### Selecting a crystal by its bulk modulus from among crystals that contain copper

Which of the 9 crystals that contain copper reaches a bulk modulus of 258 GPa, within 6 GPa? The candidates are calculated in turn with PET-OMAD-S, using UPET 0.3.1. For each candidate, the formation energy has already been calculated. These values are collected in the following table.

\begin{tabular}{lrr}
\hline
candidate & structure & formation energy (eV/atom) \\
\hline
SrHfCu8Ge2 & Cmmm & -0.1432 \\
AlCuPt2 & P4/mmm & -0.7088 \\
CuRe & P4/mmm & 0.3606 \\
Al5Cu6 & C2/c & -0.1206 \\
SrCuAuGe2 & I-4m2 & -0.4596 \\
CaLaCu4Ge4 & C2/m & -0.5020 \\
AlCuIr2 & P4/mmm & -0.3483 \\
Li2CuAs & P6\_3/mmc & -0.5126 \\
Cu2Ir & P-3m1 & 0.0661 \\
\hline
\end{tabular}

Among crystals that contain copper, a higher formation energy has mostly been found together with a higher bulk modulus in earlier results. The search makes use of this.

The first candidate is AlCuIr2, and its bulk modulus comes out as 232 GPa.

The result falls short of the target. The next candidate therefore has a higher formation energy: SrHfCu8Ge2 (-0.1432 eV/atom), which gives 117 GPa.

This departs from the rule of thumb: SrHfCu8Ge2 lies further from the target. The formation energy is thus not the only factor, and the search proceeds. Since the value lies below the target, CuRe follows, with its higher formation energy of 0.3606 eV/atom. It yields 257 GPa.

The result falls within the tolerance, and the search among the crystals stops here after three runs.